**Strain along [010] under uniaxial stress needed to reach a target volume per atom in CuAsH2O4 (Pna2_1)**

For CuAsH2O4 (Pna2_1), the question is which strain along [010] under uniaxial stress gives a volume per atom of 12.937 Å³, within 0.005 Å³. Calculations with PBE, run in the unnamed plane-wave code, are used to answer it. For this question, results exist at -1.5, -1, -0.5 and 0 % only.

The first run, at 0 %, gives 12.975 Å³. The value so far is too high. Since stretching a crystal usually gives it more volume, the next setting to try is −0.5 %, which gives 12.947 Å³. The last step went the right way but not far enough, so the next run goes further, to −1 %. It gives 12.920 Å³. No available setting meets the target. Of the neighbouring settings −1 % and −0.5 %, whose results bracket 12.937 Å³, neither is close enough, and −0.5 % comes nearest with 12.947 Å³. Linear interpolation between them puts the target at about −0.69 %.